Matching a required minimum direct gap within a set of crystals of three elements

Target: a minimum direct gap of 1.5 eV, within 0.2 eV, among 11 crystals of three elements. Each candidate is calculated with HSE06 in the unnamed plane-wave code, one after the other. The crystal structures were relaxed beforehand with a different method, r2SCAN.

The mean atomic mass of each candidate is already known and is listed below.

| candidate | structure | mean atomic mass (u) |
|---|---|---|
| LiAlTe2 | I-42d | 72.3 |
| Sr6HfO8 | Fm-3m | 55.5 |
| AuSnAs | C2 | 130.2 |
| ZnIn2F4 | I4/mmm | 53.0 |
| In6As5P | P3m1 | 91.2 |
| Mg2Cd3Te5 | R3m | 102.4 |
| SrCa2O3 | Immm | 36.0 |
| HfTiO4 | I4_1md | 48.4 |
| Cd2SeS | I-42d | 84.0 |
| LaNbO4 | I4_1/a | 49.3 |
| Zr2Pb3O7 | I4/mmm | 76.3 |

In crystals of three elements, the minimum direct gap is mostly smaller when the mean atomic mass is higher, as earlier results show. The search uses this trend to pick candidates.

1. Calculation of HfTiO4 comes first and gives 4.2 eV.
2. Since the value is above the target, a crystal with a higher mean atomic mass is chosen next. This is In6As5P, at 91.2 u, and it gives 0.5 eV.
3. The linear estimate from the last two results is a mean atomic mass of about 79.6 u. The closest remaining candidate is Zr2Pb3O7, with 76.3 u. It gives 3.1 eV.
4. Linear estimate from the last two results: a mean atomic mass of about 85.5 u. Nearest candidate left: Cd2SeS, with 84.0 u, giving 1.8 eV.

Result of the search: no match. Over four runs, the computed values together with the search rule have placed the expected mean atomic mass between 84.0 u and 91.2 u, and no untried candidate is in that range. The closest value obtained is 1.8 eV for Cd2SeS.